Search for the thickness of a film with (010) faces at which Ta2WCN2 (Amm2) reaches a given density of states near the Fermi level

Task: find the thickness of a film with (010) faces at which the density of states near the Fermi level of Ta2WCN2 (Amm2) reaches 0.48 states/eV per atom, within 0.03 states/eV per atom. Each run calculates the density of states near the Fermi level with PBEsol in VASP. Only the settings 4.4, 8.8, 13.2 and 17.5 Å are available for runs.

A first run at 13.2 Å yields 0.33 states/eV per atom. The value is too low. With only one run the direction is unknown, so the next run probes 4.4 Å and gives 0.90 states/eV per atom. Since the results at 4.4 Å and 13.2 Å bracket the target, 8.8 Å is tried next and gives 0.47 states/eV per atom. With this result inside the tolerance, the search for 0.48 states/eV per atom is complete.